### Finding the strain along [0001] under uniaxial stress at which GeSn2Pb5 (P3m1) reaches a wanted density

For GeSn2Pb5 (P3m1), we ask which strain along [0001] under uniaxial stress gives a density of 7.179 g/cm³, with a tolerance of 0.005 g/cm³, and answer it with PET-OMat-S runs in UPET. Runs can be performed at -1.5, -0.75, 0, +0.75 and +1.5 %, but not at any intermediate setting.

Our first run is at -0.75 % and gives 7.148 g/cm³.

The result so far is too low. Since stretching a crystal usually lowers its density, we move to -1.5 %, which gives 7.177 g/cm³. This is within the tolerance, so the search ends here after two runs.